Formation energy across crystals that contain titanium

This page tracks a search among 11 crystals that contain titanium. The goal is a formation energy of -2.0775 eV/atom, give or take 0.1000 eV/atom. Candidates are calculated one by one with SevenNet-l3i5 in SevenNet 0.13.0.

We already have mean nearest-neighbour distances for all candidates from earlier calculations. They are listed below.

```
candidate           mean nearest-neighbour distance (Å)
ZrTi2SnO8 (I-4)                                    1.91
HfTi2Pb3O9 (P-3m1)                                 2.11
Ba2HfTiO6 (Fm-3m)                                  2.20
BaTi2PbO6 (Imm2)                                   2.03
TiPdGe (P4/nmm)                                    2.58
TiSnO2 (R-3m)                                      2.25
Sr2HfTiN4 (C2/m)                                   2.30
KLaTiO4 (I4mm)                                     2.13
ZrTi4N5 (Immm)                                     2.13
HfTi2Pb3O9 (Pmm2)                                  2.03
HfTiW4 (F-43m)                                     2.83
```

For crystals that contain titanium, earlier results link mean nearest-neighbour distance and formation energy. A larger mean nearest-neighbour distance usually means a higher formation energy. The choice follows that link.

The first candidate is Ba2HfTiO6. Its formation energy comes out as -3.2288 eV/atom.

Below target. The next choice is TiPdGe, with a larger mean nearest-neighbour distance of 2.58 Å. Its result is -0.5028 eV/atom.

The last two results suggest, by a straight line, a mean nearest-neighbour distance of about 2.36 Å. Among those left, Sr2HfTiN4 is nearest with 2.30 Å. It yields -1.2773 eV/atom.

Above target. The next choice is TiSnO2, with a smaller mean nearest-neighbour distance of 2.25 Å. Its result is -2.0602 eV/atom.

This crystal matches the target within the tolerance. The search is done.